Calculations with HSE06@PBE in GPAW were used to find the biaxial strain in the (001) plane at which RbKMg2F6 (P4/mmm) attains a band gap of 9.551 eV, within 0.010 eV. The structures used had been relaxed beforehand with PBEsol. Runs are restricted to the settings -2.4, -1.6, -0.8 and 0 %.

Initially, a value of 9.796 eV was obtained at -2.4 %. With the first run placed at the end of the range and its value found to be too high, the settings on one side were excluded. The calculation at -1.6 % followed and gave 9.725 eV.

A linear estimate from the last two runs places the target near +0.36 %. The run was made at 0 %, the closest setting available, and gave 9.546 eV. As this falls within the tolerance, no further settings were examined.